# Determination of the biaxial strain in the (001) plane that yields a target density in RuO2 (rutile)

At which biaxial strain in the (001) plane does the density of RuO2 (rutile) attain 7.389 g/cm³, within a tolerance of 0.020 g/cm³? This question is addressed by PBEsol calculations in VASP. In the present work, only the settings -2.4, -1.2, 0, +1.2 and +2.4 % were accessible to calculation.

An initial calculation at 0 % yields 7.161 g/cm³. The value obtained so far is too low. Since stretching a crystal usually lowers its density, the next run used -2.4 %, which gave 7.388 g/cm³. The result agrees with the target of 7.389 g/cm³ within the tolerance, which concludes the search.